## Mean nearest-neighbour distance of NaSrTa2O6 (Cmmm) as a function of biaxial strain in the (001) plane

This search determines the biaxial strain in the (001) plane that gives NaSrTa2O6 (Cmmm) a mean nearest-neighbour distance of 2.099 Å within 0.003 Å. Each run is a PBEsol calculation in SIESTA 5.4.2. No runs can be made at settings other than -2, -1, 0 and +1 %.

At 0 %, the first calculation gives 2.127 Å. The next run uses -1 % and gives 2.112 Å. It was chosen because the value so far is too high and stretching a crystal usually moves its atoms apart. Fitting a straight line to the last two results puts the target near -1.9 %. The run is made at -2 %, the nearest available setting, giving 2.100 Å. This is within the tolerance, and the search ends here.